We search 8 crystals of space group R3m for a density of states near the Fermi level of 0.308 states/eV per atom, allowing 0.009 states/eV per atom. The density of states near the Fermi level of each candidate is computed separately with RPBE in Quantum ESPRESSO 7.5. All crystals entered the calculations in structures previously relaxed with PBE. The known mean atomic mass of all candidates is listed in the following table.

| candidate | mean atomic mass (u) |
|---|---|
| VWCN | 65.2 |
| CuSbSe2 | 85.8 |
| TiNbCN | 41.7 |
| VWCO | 65.7 |
| HfTiCN | 63.1 |
| VWPC | 69.4 |
| Si2GeC | 35.2 |
| VWAsC | 80.4 |

Candidates are chosen using a trend seen in earlier results for crystals of space group R3m. Those with a higher mean atomic mass mostly show a higher density of states near the Fermi level.

We begin with Si2GeC, which gives 0.084 states/eV per atom.

Too low. The next choice is HfTiCN, whose mean atomic mass of 63.1 u is higher, and its result is 0.309 states/eV per atom.

That meets the target of 0.308 states/eV per atom within the tolerance. The search ends here, after two runs.